The task is to find which of 12 crystals that contain silicon has a minimum direct gap of 1.77 eV, within 0.20 eV. We calculate the minimum direct gap one candidate at a time with PBE in the unnamed code.

We have the mean atomic mass for all candidates in advance, as listed here.

| candidate | structure | mean atomic mass (u) |
|---|---|---|
| SiS2 | I-42d | 30.74 |
| SiC | P6_3mc | 20.05 |
| SiC | wurtzite | 20.05 |
| Mg2Si | Fm-3m | 25.56 |
| RuSi | P2_13 | 64.58 |
| SiC | Pm-3n | 20.05 |
| SiO2 | P6_222 | 20.03 |
| SiC | zinc blende | 20.05 |
| CaAlSiH | P3m1 | 24.04 |
| ZnSiP2 | chalcopyrite | 38.85 |
| SiC | Pnma | 20.05 |
| MoSi2 | P6_222 | 50.71 |

For crystals that contain silicon, earlier results link a higher mean atomic mass to a smaller minimum direct gap in most cases, and the search follows this trend. Starting with SiC (Pm-3n), we obtain 2.08 eV. The result exceeds the target. We move to a higher mean atomic mass and take Mg2Si (25.56 u), which yields 1.84 eV. This crystal meets the target of 1.77 eV, so the search ends after two runs.